For Sr2TiSnO6 (I4/m), the strain along [001] under uniaxial stress is sought at which the volume per atom comes to 12.57 Å³ (within 0.01 Å³). Calculations with PET-OMAD-S in UPET 0.3.1 were used for this. Calculations can be carried out at 0, +1, +2 and +3 % only.

At 0 %, a value of 12.47 Å³ is obtained.

The value so far is too low. Since stretching a crystal usually gives it more volume, the next run uses +2 %, which gives 12.57 Å³. The result is close enough to the target of 12.57 Å³, and two runs were needed in total.